We calculate the bulk modulus of 13 crystals of the Cu3Au type one by one with PET-OMat-S in UPET until one lands within 7.0 GPa of 123.7 GPa. For each candidate, the mean nearest-neighbour distance is known from earlier calculations and appears in the following table.

| candidate | mean nearest-neighbour distance (Å) |
|---|---|
| Cu3Ag | 2.6603 |
| Mn3Ni | 2.5180 |
| ZnAu3 | 2.8963 |
| YAl3 | 3.0153 |
| LuAl3 | 2.9743 |
| ScIn3 | 3.2159 |
| CeSn3 | 3.3385 |
| Al3Cu | 2.7706 |
| CaAg3 | 3.1155 |
| CuIr3 | 2.7124 |
| GdTl3 | 3.4054 |
| CoCu3 | 2.5433 |
| NiMo3 | 2.7344 |

For crystals of the Cu3Au type, earlier results link a larger mean nearest-neighbour distance to a lower bulk modulus in most cases, and the search follows this trend.

We start with LuAl3, which gives 79.0 GPa. The result falls short of the target. We move to a smaller mean nearest-neighbour distance and take Al3Cu (2.7706 Å), which yields 105.7 GPa. From the last two results, a linear estimate gives a mean nearest-neighbour distance of about 2.6333 Å. The closest candidate left is Cu3Ag (2.6603 Å), which gives 123.5 GPa. The result lies within the tolerance, so this is the crystal we look for, found after three runs.